Sought here is the pressure that gives Ga4Cl7 (R-3m) a volume per atom of 22.81 Å³ within 0.30 Å³. The values come from PBEsol in VASP. At settings other than 0, 2, 4 and 6 GPa, no runs can be done.

First run: 2 GPa, giving 23.32 Å³. The value so far is too high. Since pressure lowers the volume per atom, the next run moves to 4 GPa, which gives 21.93 Å³. Between 2 GPa and 4 GPa lies the target, 22.81 Å³, but neither of these neighbouring settings comes within the tolerance. 2 GPa gives the closest result, 23.32 Å³. Interpolating linearly between the two results gives an estimate of about 2.7 GPa.